The task is to pick out, among 10 crystals of four elements, one with an effective hole mass of 1.531 mₑ, within 0.050 mₑ. Each candidate is calculated in turn with PBE in CP2K. The structures themselves were not optimized in this step but had already been relaxed with LDA. Previous calculations supply the starting point here, namely the band gap of each candidate:

| candidate | structure | band gap (eV) |
|---|---|---|
| Al2Ga3InN6 | Cm | 2.046 |
| Sc3AlIn2N6 | C2/m | 0.943 |
| SiGeSn2O8 | Cmm2 | 1.710 |
| NaLiZn3Te4 | P-43m | 1.158 |
| Hf2AgIrSn2 | R3m | 0.790 |
| NaLiZn3Te4 | F-43m | 1.279 |
| Zr3HfPb4S12 | Pm | 0.946 |
| TaSn2BiO6 | I4/m | 1.063 |
| Cs4WTeO6 | P3 | 2.255 |
| Zr2HfTiO8 | Pmm2 | 2.747 |

For crystals of four elements, previous calculations show that those with a larger band gap usually also have a larger effective hole mass, and the search makes use of this trend.

For Cs4WTeO6, the first crystal tried, the result is 1.292 mₑ. The value lies below the target. A larger band gap is needed, and Zr2HfTiO8, with 2.747 eV, gives 1.502 mₑ. This is within the tolerance of the target value, so this crystal is the answer.